## A search among crystals that contain carbon for a chosen elastic constant C44

The search covered 11 crystals that contain carbon, and the aim was an elastic constant C44 of 71.4 GPa, within 5.0 GPa. The elastic constant C44 was obtained for each candidate in turn with PBE in GPAW 26.7.0.

For each candidate, the formation energy was available from previous calculations, as the table shows.

| candidate | structure | formation energy (eV/atom) |
|---|---|---|
| ZrNbC2 | P4/mmm | −0.78 |
| Sc3GaC | Pm-3m | −0.71 |
| Nb2SiC | P4/mmm | −0.01 |
| MoSiC2 | P6_3mc | 0.29 |
| Ta4C3N | Pm-3m | −0.71 |
| NbAlC2 | P6_3mc | 0.04 |
| TaMo3C4 | Pm-3m | −0.09 |
| SiSnC2 | P3m1 | 0.42 |
| Ti4C3N | Pm-3m | −1.12 |
| TiNbC2 | P4/mmm | −0.79 |
| HfNbC2 | P4/mmm | −0.81 |

The selection was guided by earlier results for crystals that contain carbon, in which the elastic constant C44 was mostly lower where the formation energy was higher. For TiNbC2, the first candidate, the elastic constant C44 was 185.9 GPa. Since the result was too high, the search moved to MoSiC2, a crystal with a higher formation energy of 0.29 eV/atom. Its value was 54.8 GPa. By a linear estimate through the last two results, the target lay at a formation energy of about 0.15 eV/atom. Of those not yet calculated, NbAlC2, at 0.04 eV/atom, came closest. It gave 52.8 GPa. The result for NbAlC2 moved away from the target, against the rule of thumb, so the formation energy was not all that counted. The search went on. Since the result was too low, the search moved to TaMo3C4, a crystal with a lower formation energy of −0.09 eV/atom. Its value was 133.3 GPa. A straight line through the last two results put the target at a formation energy of about 0.01 eV/atom. Of the candidates left, Nb2SiC came nearest, at −0.01 eV/atom, and it gave 74.1 GPa. With this, the crystal in question had been found, and the search concluded.